Among 10 crystals that contain sulfur, we look for a density of states near the Fermi level of 0.60 states/eV per atom, to within 0.01 states/eV per atom, running PBE+D3(BJ) in VASP 6.6.1 for one candidate after another.

Each candidate's volume per atom, known from earlier calculations, is shown in the table.

```json
[
  {"candidate": "ZrTaSnS6 (Cm)", "volume per atom (Å³)": 21.20},
  {"candidate": "GaSbTe2S (R3m)", "volume per atom (Å³)": 25.55},
  {"candidate": "NbVS4 (Pm)", "volume per atom (Å³)": 17.47},
  {"candidate": "HfVSe3S (P3m1)", "volume per atom (Å³)": 20.99},
  {"candidate": "NbPtSnS6 (Cm)", "volume per atom (Å³)": 19.86},
  {"candidate": "ReWTe3S (P3m1)", "volume per atom (Å³)": 21.77},
  {"candidate": "NaGaS2 (P-6m2)", "volume per atom (Å³)": 23.87},
  {"candidate": "Hf3Te3Se2S (Cm)", "volume per atom (Å³)": 26.07},
  {"candidate": "V2AsPS6 (Cm)", "volume per atom (Å³)": 19.29},
  {"candidate": "VGaSe2S2 (P2/m)", "volume per atom (Å³)": 19.20}
]
```

Among crystals that contain sulfur, earlier results show that a larger volume per atom mostly goes with a lower density of states near the Fermi level, and the choice follows this. For Hf3Te3Se2S, the first candidate, the density of states near the Fermi level is 0.20 states/eV per atom. That is too low, so a crystal with a smaller volume per atom is next: NbVS4, whose volume per atom is 17.47 Å³. It gives 0.61 states/eV per atom. This crystal is the one sought, matching 0.60 states/eV per atom. The search ends after two runs.